Using PBEsol in Quantum ESPRESSO 7.5, we look for the share of Ti replaced by Ta that brings the entropy at 298 K of TiB2 (P6/mmm) to 9.05 J/(K·mol of atoms), allowing a tolerance of 0.30 J/(K·mol of atoms). No settings other than 0, 33.3, 66.7 and 100 % were considered in the runs.

The search opens with a run at 33.3 %, which gives 10.85 J/(K·mol of atoms). The value is too high, but with only one point the direction is unclear. A run at 66.7 % gives 12.86 J/(K·mol of atoms). A straight line through the last two runs reaches the target at about 3 %. The nearest available setting is 0 %, which gives 8.96 J/(K·mol of atoms). With the result now inside the tolerance, the search ends. It required three runs in all.